## Finding a suitable density among crystals of the CdI2 type

Among 12 crystals of the CdI2 type, the aim was to find one with a density of 9.5 g/cm³, within 0.3 g/cm³. Each candidate was calculated separately with PET-OMat-S in UPET 0.3.1.

The following table lists the candidates with their mean atomic mass, which did not need to be calculated.

```
candidate  mean atomic mass (u)
Co2Ru                        73
FeMo2                        83
PtRu2                       132
W2Mo                        155
CoNi2                        59
LiAu2                       134
VCo2                         56
Ir2Ru                       162
Fe2Ni                        57
Co2Ag                        75
Co2Pd                        75
Al2Ni                        38
```

Since earlier results for crystals of the CdI2 type mostly paired a higher mean atomic mass with a higher density, this was used to decide which candidate to try.

1. I started with W2Mo, which gave 16.0 g/cm³.
2. Since the result was above the target, I moved to a lower mean atomic mass and took FeMo2 (83 u). This gave 9.4 g/cm³.

The result was within the tolerance, so this crystal was the one looked for.